This search finds the biaxial strain in the (001) plane that brings the mean nearest-neighbour distance of SiGe3 (P-4m2) to 2.396 Å, with a tolerance of 0.001 Å. All runs were done with Tersoff in LAMMPS. Only the settings -3, -2, -1 and 0 % can be used here, so any value in between has to be judged from these runs.

A first calculation at -1 % returns 2.406 Å.

At this point the result is too high. It is known that stretching a crystal usually moves its atoms apart. Following that, the next run uses -2 %, and the value there is 2.396 Å. This falls inside the tolerance, so no further runs are needed. In total the search took two runs.